A density of 5.187 g/cm³, within 0.006 g/cm³, was sought for TaVMoO8 (Cm) by varying the strain along [001] under uniaxial stress. All runs were performed with r2SCAN in the unnamed code. The settings available for the runs are limited to -2, -1, 0, +1 and +2 %.

The first run, at 0 %, gave 5.157 g/cm³. Because stretching a crystal usually lowers its density, a value that is too low indicates on which side the next setting should lie. Accordingly, -1 % was tried, with a result of 5.186 g/cm³. This lies within the tolerance, and the search was ended after two runs.